In this example we want to find the biaxial strain in the (001) plane at which the density of SrSe (rock salt) comes to 4.31 g/cm³, within 0.02 g/cm³. We answer this with calculations using PET-OMat-S in UPET 0.3.1. Only -3, -1.5, 0, +1.5 and +3 % are available as settings for the runs, and any answer must be chosen from among them.

At 0 %, the starting point of the search, the result is 4.42 g/cm³.

Since the result so far is too high and since stretching a crystal usually lowers its density, the sensible next step is +1.5 %. Running it gives 4.31 g/cm³. The result lies within the tolerance, which means the search is finished. Reaching 4.31 g/cm³ took two runs.